Finding the biaxial strain in the (100) plane that gives Zr2TeN (Pmm2) a chosen density

The aim is a density of 7.170 g/cm³ for Zr2TeN (Pmm2), within 0.030 g/cm³, and the setting to vary is the biaxial strain in the (100) plane. Each run is a PBE calculation in GPAW. For this question I work with the settings -3, -1.5, 0, +1.5 and +3 % only, because those are the ones at which a run can be done.

To start, I take 0 % and get 7.332 g/cm³. So far the result is too high, and I know that stretching a crystal usually lowers its density. That points me to +1.5 %. It gives 7.151 g/cm³. This is close enough to the target of 7.170 g/cm³, and the search ends after two runs.